# The density of ZrCu (Cmcm) as a function of biaxial strain in the (100) plane

We look for the biaxial strain in the (100) plane at which the density of ZrCu (Cmcm) reaches 7.423 g/cm³, within 0.006 g/cm³, using PET-OMat-S in UPET. We can run at -3, -1.5, 0, +1.5 and +3 % only.

Starting at 0 %, the calculation yields 7.344 g/cm³. It is known that stretching a crystal usually lowers its density. As the current value is too low, the search moves to −3 % and obtains 7.435 g/cm³. The results at −3 % and 0 % enclose the target, so −1.5 % comes next and yields 7.407 g/cm³. The search ends without a match. Between the neighbouring settings −3 % and −1.5 % the results bracket 7.423 g/cm³, but both miss the tolerance. −3 % comes closest at 7.435 g/cm³. Interpolating linearly, the target would be reached at about −2.4 %.